At which biaxial strain in its plane does the band gap of GaTe (single layer) reach 1.190 eV, within 0.020 eV? Calculations with LDA in CP2K 2026.2 are used to answer this. Geometries were taken from an earlier relaxation with r2SCAN. Calculations are available at -2, -1, 0, +1 and +2 % and at no other settings.

The first run, at +1 %, gives 1.325 eV. Too high as it stands, the result leaves open which direction to take, so a second calculation follows at +2 %. It yields 1.194 eV. Here the result agrees with the target of 1.190 eV to within the tolerance, and the search closes after two runs.